## Search for the biaxial strain in the (11-20) plane that gives InAg2Au (P3m1) the wanted mean nearest-neighbour distance

Using VASP with PBE, a series of runs for InAg2Au (P3m1) was made to locate the biaxial strain in the (11-20) plane that gives a mean nearest-neighbour distance of 2.929 Å to within 0.001 Å. Only the settings -2.4, -1.2, 0, +1.2 and +2.4 % were accessible in the calculations.

Starting at 0 %, the calculation yields 2.922 Å. The value obtained so far is too low. Since stretching a crystal usually moves its atoms apart, the next run uses +1.2 %, which gives 2.929 Å. This lies within the tolerance, so the search ends here.